Our target is a volume per atom of 18.761 Å³ for SiGe2C (P-6m2), within 1.000 Å³. We vary the pressure and calculate each setting with rev-vdW-DF2 in VASP 6.6.1. We restrict the search to 0, 2, 4 and 6 GPa, since the setup allows runs at these settings only.

Our first run uses 0 GPa and returns 22.108 Å³. The current value is too high, and pressure lowers the volume per atom. The next run therefore uses 4 GPa and returns 15.512 Å³. Drawing a straight line through the last two results, we expect the target at about 2.0 GPa. The closest setting we can use is 2 GPa, which gives 15.815 Å³. The search ends without a match. Settings 0 GPa and 2 GPa are neighbours and enclose 18.761 Å³, yet both miss the tolerance. Of the two, 2 GPa gives the closer value, 15.815 Å³, and a linear estimate places the target near 1.1 GPa.